We seek, among 9 crystals of space group R3m, a crystal whose mean nearest-neighbour distance equals 2.669 Å to within 0.030 Å, calculating the mean nearest-neighbour distance of each candidate in turn with the unnamed code using r2SCAN. The table below gives the mean atomic mass of each candidate, which is known beforehand.

```
candidate    mean atomic mass (u)
ZrSiC2                       35.8
ZnBeTe2                      82.4
GaIn3As4                     89.2
Hg5Te2S3                    135.4
Al2GaIn2As5                  72.8
Al4HgAs4Se                   68.7
CuGeAsS                      60.8
GaHgSbTe                    129.9
ZnAlInO4                     38.7
```

Among crystals of space group R3m, earlier results indicate that a higher mean atomic mass mostly goes together with a larger mean nearest-neighbour distance, which served as a guide in selecting the next candidate.

Beginning with CuGeAsS, one obtains a mean nearest-neighbour distance of 2.283 Å. Because the last value is too low, GaHgSbTe is chosen next for its higher mean atomic mass of 129.9 u, yielding 2.684 Å. As this result meets the target within the tolerance, this crystal is the one being looked for, and the search was complete after two runs.